To find the thickness of a film with (10-10) faces that gives MgTe (wurtzite) a band gap of 2.217 eV (within 0.020 eV), we ran a series of LDA calculations in GPAW 26.7.0. Structural relaxation was done separately, with PBE, ahead of the calculations reported here. For this question, the choice is limited to 4, 8, 12 and 16 Å, since those are the only settings at which runs are possible.

At 4 Å, the result is 2.714 eV. Starting from an extreme setting, the first result was too high. Settings on that side are exhausted by definition, so we move inward to 12 Å. The result there is 2.256 eV.

Since the last step moved toward the target without reaching it, we go further, to 16 Å, and obtain 2.214 eV. That meets the target within the tolerance, which ends the search after three runs.